Which pressure gives Eu2ZnCd (P4/mmm) a density of 7.88 g/cm³, within 0.03 g/cm³? Runs with PBEsol in VASP 6.6.1 settle it. Only 0, 1, 2 and 3 GPa are available as settings for the runs.

The run at 0 GPa comes first and returns 7.69 g/cm³.

So far the result is too low, and pressure raises the density. The search therefore moves to 2 GPa and obtains 8.04 g/cm³.

A straight line through the last two results points to roughly 1.1 GPa. We take 1 GPa, the nearest setting available, and get 7.87 g/cm³.

That meets the target 7.88 g/cm³ within the tolerance. Search complete after three runs.